## Crystals of space group Cm: looking for a chosen band gap

We look for a crystal with a band gap of 0.476 eV, give or take 0.050 eV, among 14 crystals of space group Cm. The band gap is computed for one candidate after another, with PBEsol in the unnamed plane-wave code. Earlier calculations give the formation energy of each candidate, listed below.

```
candidate       formation energy (eV/atom)
Cd6SeS5                              −0.63
Hg4Sn2Te3Se3                         −0.20
YAl3Ga2N6                            −1.08
In7Sb4As3                            −0.11
TaNb2Co3                             −0.04
TaVMoO8                              −2.35
Al2InB3SbAs5                          0.11
GaIn3As4                             −0.21
ZnCd3Te2SeS                          −0.48
Mn2Fe2Co                              0.02
ScZnCuSe3                            −0.83
Sc3AlGaInN6                          −1.18
Co3Ni3Sn4Te2S2                       −0.26
ZrHf3Si4C8                           −0.07
```

For crystals of space group Cm, earlier calculations suggest that the formation energy and the band gap tend to move in opposite directions: a higher formation energy mostly means a smaller band gap. That guides which candidate to try.

First up is In7Sb4As3, with a band gap of 0.000 eV. Too low a value calls for a lower formation energy. The candidate Cd6SeS5, with −0.63 eV/atom, is calculated next and gives 0.895 eV. A straight line through the last two results puts the target at a formation energy of about −0.39 eV/atom. Of the candidates left, ZnCd3Te2SeS comes nearest (−0.48 eV/atom), and it gives 0.487 eV. With that, the crystal we were after is found, after three runs.